This problem asks for the biaxial strain in the (100) plane that brings the band gap of Pb4TeSeS2 (Pm) to 0.201 eV, within 0.007 eV. Each run is a rev-vdW-DF2 calculation in VASP. The settings for which runs can be made are limited to 0, +0.75, +1.5 and +2.25 %. Values between or beyond these cannot be calculated.

At 0 %, the first calculation yields 0.333 eV.

The first run, at the extreme setting, gave a value that was too high, which leaves only one direction open. The run at +1.5 % comes next and yields 0.250 eV.

The straight line through the two most recent results meets the target at roughly +2.39 %. At +2.25 %, the nearest setting available, the result is 0.198 eV.

The result agrees with the target of 0.201 eV within the tolerance, so the search is complete after three runs.